With PBE+D3(BJ) in GPAW, the maximum atomic spin moment of 13 crystals of space group P3m1 is calculated in turn to find one within 0.040 μB of 1.138 μB.

The volume per atom of the candidates, taken from earlier calculations, is listed below.

```
candidate   volume per atom (Å³)
TaReMo2S8                 17.547
VMoTeS3                   18.271
ReMo3Se2S6                17.634
Zr3V2Se8S2                21.490
Zr2VSe3S3                 21.253
Nb3VTe4Se4                22.271
Hf3V2Se8S2                21.615
ReMo2SeS5                 17.548
V2Sn3Se8S2                22.458
NbMnW2S8                  17.259
V2Pt2Se7S                 19.709
VMo2Se3S3                 18.083
NbVSe2S2                  18.948
```

In earlier results for crystals of space group P3m1, volume per atom and maximum atomic spin moment mostly rise together, a larger volume per atom coming with a larger maximum atomic spin moment. The next candidate is chosen accordingly. For Hf3V2Se8S2, the first candidate, the maximum atomic spin moment is 1.217 μB. The value is too high, so Zr2VSe3S3 is tried next for its smaller volume per atom of 21.253 Å³. It gives 1.151 μB. This crystal is the one looked for, found after two runs.